**The work function of Al3Cu (R-3m) as a function of thickness of a film with (010) faces**

The task is to find the thickness of a film with (010) faces at which Al3Cu (R-3m) has a work function of 4.085 eV, to within 0.020 eV. The calculations use PBE in CP2K. The crystal structures were relaxed with PBEsol before these calculations. The calculations can be set up for the following settings and no others: 4.2, 5.6, 7 and 8.4 Å.

We start at 4.2 Å and obtain 4.406 eV. The first result, taken at an end of the range, was too high. This leaves only one direction open. Running with 5.6 Å gives 4.168 eV. The direction was right, the step too short. Going further to 7 Å gives 4.089 eV. This meets the target of 4.085 eV within the tolerance, and the search stops.

The table gives each of these runs in the order in which they were carried out.

| thickness (Å) | work function (eV) |
|---|---|
| 4.2 | 4.406 |
| 5.6 | 4.168 |
| 7 | 4.089 |